I went looking among 12 crystals that contain platinum for one with a mean nearest-neighbour distance of 2.8115 Å (tolerance 0.0300 Å), running VASP with PBEsol on one candidate after another. The mean atomic mass is already known for every candidate, and I list it below.

```json
[
  {"candidate": "Rb2PtC2 (P-3m1)", "mean atomic mass (u)": 78.0},
  {"candidate": "Sr2PtSeO6 (C2/m)", "mean atomic mass (u)": 54.5},
  {"candidate": "FeCo3Ni3Pt (Pmm2)", "mean atomic mass (u)": 75.5},
  {"candidate": "Lu3PdPt2Bi3 (Imm2)", "mean atomic mass (u)": 183.2},
  {"candidate": "Fe5Co6NiPt2 (P4mm)", "mean atomic mass (u)": 77.3},
  {"candidate": "FePtB2 (I-4m2)", "mean atomic mass (u)": 68.1},
  {"candidate": "TiNi2PtSi4 (Pm)", "mean atomic mass (u)": 59.1},
  {"candidate": "NiPd2PtGe2 (P-6m2)", "mean atomic mass (u)": 102.0},
  {"candidate": "CoCu6Pt (P-6m2)", "mean atomic mass (u)": 79.4},
  {"candidate": "Ni2PdPt (P2/m)", "mean atomic mass (u)": 104.7},
  {"candidate": "Co9Ni2Pt (P4/mmm)", "mean atomic mass (u)": 70.2},
  {"candidate": "BaPtSn (P2_13)", "mean atomic mass (u)": 150.4}
]
```

I chose with one rule in mind: for crystals that contain platinum, earlier results show the mean atomic mass and the mean nearest-neighbour distance mostly rise together, so a higher mean atomic mass points to a larger mean nearest-neighbour distance. I began with Ni2PdPt and found a mean nearest-neighbour distance of 2.5936 Å. Too low. Next I took BaPtSn, whose mean atomic mass is higher (150.4 u), and got 2.8122 Å. That makes this the crystal I was after, matching 2.8115 Å closely enough.